Searching crystals of space group R-3m for a target maximum zone-centre phonon frequency without LO shift

In this exercise, the maximum zone-centre phonon frequency without LO shift of 10 crystals of space group R-3m is calculated one candidate at a time, using r2SCAN in the unnamed code, until one comes within 20.0 cm⁻¹ of 171.4 cm⁻¹. The following table gives the known mean atomic mass for each candidate.

```
candidate	mean atomic mass (u)
ZrHfC2	73
Cs2Pb2O3	104
BaHgS2	101
SrCaO2	40
Pb8Te4SeS3	146
ZrTiC2	41
BaSrTe2	120
NaLuO2	57
CoPdO2	49
LaY4N5	56
```

Previous work on crystals of space group R-3m shows that a higher mean atomic mass mostly comes with a lower maximum zone-centre phonon frequency without LO shift, which gives us a sensible order in which to try the candidates. The first candidate is Cs2Pb2O3, whose maximum zone-centre phonon frequency without LO shift comes out at 624.3 cm⁻¹. Since the value is too high, we try Pb8Te4SeS3, whose mean atomic mass is higher at 146 u. The result is 161.5 cm⁻¹. The target of 171.4 cm⁻¹ is met within the tolerance, so this is the crystal we wanted.